The task is to identify, among 9 crystals of space group Pmma that contain tin, one with a lattice parameter b of 4.016 Å within 0.020 Å. Calculations with PET-OMat-S in UPET 0.3.1 are carried out for one candidate at a time. The search can draw on the mean atomic mass, which is known for each candidate and listed below.

| candidate | mean atomic mass (u) |
|---|---|
| SnPbTe2 | 145 |
| SnPb | 163 |
| SnC | 65 |
| Ni3AuSn4 | 106 |
| Cu3AuSn4 | 108 |
| CoAuSn2 | 123 |
| SiSn | 73 |
| CuAuSn2 | 124 |
| GeSn | 96 |

For crystals of space group Pmma that contain tin, a higher mean atomic mass has mostly been accompanied by a larger lattice parameter b in earlier results. This relation is used to direct the search.

1. The first candidate is SnPbTe2, whose lattice parameter b comes out as 4.516 Å.
2. The result lies above the target. Accordingly, Ni3AuSn4 was selected, whose mean atomic mass of 106 u is lower. Its calculation yielded 4.003 Å.

This identifies the crystal sought, and no further candidates need to be examined.